**Fermi velocity of Pd (fcc) as a function of pressure**

Target: a Fermi velocity of 3.08 ×10⁵ m/s (within 0.01 ×10⁵ m/s) for Pd (fcc). The pressure is varied and each setting is calculated with PBE in PySCF. The crystal structures were relaxed beforehand with PBEsol. The answer is limited to the computed settings, which are 0, 2, 4, 6 and 8 GPa.

The search begins at 0 GPa with a result of 2.94 ×10⁵ m/s.

A value below the target at the end of the range leaves only one direction open. The run with 4 GPa comes next and gives 3.01 ×10⁵ m/s.

A linear estimate through the last two points gives about 8.0 GPa, so the next run is at 8 GPa. It yields 3.08 ×10⁵ m/s.

This value is close enough to 3.08 ×10⁵ m/s, so no further runs are needed. Total: three runs.